The question is at which biaxial strain in the (0001) plane the minimum direct gap of CsTlPb2F6 (R3) reaches 3.92 eV, within 0.01 eV. I answered it with PBE calculations in VASP. My runs are limited to -1, -0.5, 0, +0.5 and +1 %, with nothing in between.

At 0 % the first calculation gives 3.97 eV.

This is above the target, but one run isn't enough to know where to go, so the second run was at −1 %, giving 3.87 eV.

Fitting a straight line to the last two points puts the target near −0.50 %, so I ran the closest available setting, −0.5 %, and got 3.92 eV.

That falls inside the tolerance, and the search took three runs in total.